### Cu2SnS3 (Cc): adjusting the biaxial strain in the (001) plane to set the strain normal to the plane

The question is at which biaxial strain in the (001) plane the strain normal to the plane of Cu2SnS3 (Cc) reaches 1.64 %, within 0.20 %. I answered it with LDA calculations in CP2K. The set of possible settings is fixed: -2, -1, +1 and +2 %.

The first run, at -1 %, gives 0.80 %. So far the value is too low. The next setting follows from the fact that a crystal that is stretched in a plane usually gets thinner across it, which points to -2 %. Its result is 1.65 %. That meets the target within the tolerance, and the search ends there.